**Adjustment of pressure to set the density of Sc2GaIn2N5 (R3m)**

The pressure at which Sc2GaIn2N5 (R3m) has a density of 7.01 g/cm³ (tolerance 0.03 g/cm³) is determined from a series of PBEsol calculations with VASP 6.6.1. Calculations are available only at 0, 5, 10 and 20 GPa.

The first run, at 0 GPa, gives 6.69 g/cm³. The result is too low. The next setting, 5 GPa, was taken on the side indicated by the fact that pressure raises the density. It gave 6.85 g/cm³. A straight line through the last two runs reaches the target at about 10.0 GPa. The nearest available setting is 10 GPa, which gives 7.00 g/cm³. This satisfies the tolerance for the target value 7.01 g/cm³, and the search ends after three runs.